## Finding the biaxial strain in the (001) plane that gives Zr3PbO4F6 (Fm-3m) a prescribed volume per atom

The question to be answered is at which biaxial strain in the (001) plane the volume per atom of Zr3PbO4F6 (Fm-3m) reaches 11.48 Å³, within 0.02 Å³. It is answered by calculations with PBEsol in VASP 6.6.1. It is assumed that runs are possible at -1.5, -0.75, 0, +0.75 and +1.5 % and at no other settings.

The first run, at +1.5 %, gives 11.73 Å³. The next setting is fixed by the observation that stretching a crystal usually gives it more volume. As the present value is too high, the run is made at 0 %. It gives 11.57 Å³.

If the last two points are joined by a straight line, the target is met at roughly −0.84 %. At −0.75 %, the nearest setting that can be used, the result is 11.49 Å³. This value is accepted, as it lies within the tolerance of the target.